The aim is to find the strain along [0001] under uniaxial stress at which the uniaxial stress of Si5Ge4C (R3m) reaches 1.89 GPa, within 0.40 GPa. Calculations with r2SCAN in VASP 6.6.1 are used to answer this. Runs can be performed at -2, -1, +1 and +2 %, and at no settings in between.

The first run, at -1 %, gives -2.13 GPa. At this point the result is too low. It is known that more stretching needs more tensile stress. This points the search toward +2 %, where the value is 4.09 GPa. From the last two runs, a linear estimate puts the target at about +0.9 %. The closest setting available is +1 %, and there the result is 2.08 GPa. That value is close enough to the target of 1.89 GPa, and no further runs are needed.

For reference, the runs described so far are listed below in the order of calculation.

```
strain (%)  uniaxial stress (GPa)
-1                          -2.13
2                            4.09
1                            2.08
```